Selecting from sheets that contain indium by target electron affinity

The aim is to find, among 9 sheets that contain indium, one with an electron affinity of 2.269 eV, to within 0.200 eV. The electron affinity is calculated with HSE06@PBE in GPAW, one candidate at a time. Structures come from an earlier relaxation with PBEsol.

Earlier calculations supply the band gap for the candidates, tabulated here.

| candidate | band gap (eV) |
|---|---|
| In2Se5 | 2.0 |
| InBr | 2.9 |
| In2Cd2O5 | 2.0 |
| In4BrCl3 | 3.1 |
| GaIn5Te4Se2 | 2.2 |
| In3Te2S | 2.5 |
| Zn2In2O5 | 2.9 |
| MgIn2Se4 | 1.7 |
| In2Te5 | 1.7 |

The choice is guided by earlier results for sheets that contain indium: where the band gap is larger, the electron affinity is mostly smaller.

1. Starting with In3Te2S, the calculated electron affinity is 3.553 eV.
2. As the value is above the target, InBr is chosen next for its larger band gap of 2.9 eV. It yields 2.405 eV.

The result is close enough to the target, and the search among crystals stops here.